## Finding the biaxial strain in the (100) plane that gives HfTa3C4 (C2/m) a desired in-plane stress

The question here is at which biaxial strain in the (100) plane the in-plane stress of HfTa3C4 (C2/m) reaches -6.40 GPa, within 1.00 GPa. Calculations with PBEsol in VASP are used to answer it. Calculations are available only at the following settings: -2, -1, +1 and +2 %.

The search opens with a run at +2 %, which gives 11.83 GPa.
With the result too high, we can rely on a simple physical fact: more stretching needs more tensile stress. The setting that this suggests next is -1 %, and it gives -6.62 GPa.
That is close enough to the target of -6.40 GPa, and the search stops.